# Searching crystals that contain silicon for a target formation energy

Which of 16 crystals that contain silicon reaches a formation energy of -2.0426 eV/atom, to within 0.0900 eV/atom? Candidates are calculated in turn with PBE in VASP 6.6.1. Earlier calculations give the volume per atom of each candidate, listed in the table below.

| candidate | volume per atom (Å³) |
|---|---|
| Li2CdSiO4 (C222_1) | 12.1 |
| Li18Si3Pb5 (P3m1) | 18.2 |
| Si2GeSnO8 (Imm2) | 9.7 |
| LuNbSiGeO8 (I-4m2) | 11.6 |
| VW4Si9Ge (I4mm) | 13.7 |
| Lu2Co3Si5 (C2/c) | 14.4 |
| Pd4Pt2SiGe2 (Pm) | 15.3 |
| TaNb2VSi4 (Pmm2) | 15.4 |
| Sr2NiSiGe2 (Fddd) | 23.4 |
| CoIrSi2 (Pmn2_1) | 13.1 |
| Hf3Co3SiGe2 (P2_1/m) | 15.0 |
| ZrHfNbNiSi4 (Pm) | 15.8 |
| SiGeO4 (P6_3mc) | 19.2 |
| Si2Ge3Pb (P3m1) | 25.4 |
| W2SiGe (Pmm2) | 15.6 |
| V2NiPt3Si2 (Pm) | 14.1 |

Earlier results show a trend among crystals that contain silicon: the volume per atom and the formation energy mostly rise together, so a larger volume per atom points to a higher formation energy. The candidates are chosen accordingly. The search opens with ZrHfNbNiSi4, at -0.5622 eV/atom. The value is too high, which points to a smaller volume per atom. The next candidate, Si2GeSnO8 at 9.7 Å³, gives -2.0303 eV/atom. With this result the crystal sought is found, and no further candidates are examined.